## A survey of crystals of two elements for a target band gap

Which of 10 crystals of two elements attains a band gap of 0.95 eV, within a tolerance of 0.10 eV? Candidates are calculated in turn, at the r2SCAN+rVV10 level in VASP. All structures had been relaxed beforehand at the LDA level.

Each candidate's mean atomic mass is known from the outset and appears in the table that follows.

```
candidate           mean atomic mass (u)
CoMo2 (fluorite)                    83.6
K2Se3 (Cmc2_1)                      63.0
Ti2Ag (I4/mmm)                      67.9
PdPt (R-3m)                        150.8
AlN (NiAs type)                     20.5
CdSe (zinc blende)                  95.7
HfSe2 (P4_2/nmc)                   112.1
Bi2Se3 (Pnma)                      131.0
GeO2 (I4/mmm)                       34.9
Hf2Cu (I4/mmm)                     140.2
```

The choice is guided by earlier results for crystals of two elements, in which the band gap is mostly smaller where the mean atomic mass is higher. For Hf2Cu, the first crystal calculated, the band gap is 0.00 eV. The next candidate, HfSe2, has a lower mean atomic mass, namely 112.1 u, since the last result was too low. Its value is 0.36 eV. A linear estimate places the target at a mean atomic mass of about 66.0 u, and the remaining candidate nearest to it is Ti2Ag, whose mean atomic mass is 67.9 u. Its result is 0.00 eV. Contrary to the rule of thumb, Ti2Ag has moved away from the target, and so the mean atomic mass cannot be the only factor. We carry on with the remaining candidates. As the result falls short of the target, the next candidate should have a lower mean atomic mass. GeO2, with 34.9 u, yields 3.25 eV. A straight line through the last two results puts the target at a mean atomic mass of about 58.3 u. Of the remaining candidates, K2Se3 comes nearest (63.0 u), and it gives 0.91 eV. This is the crystal that was sought, and the search ends after five runs.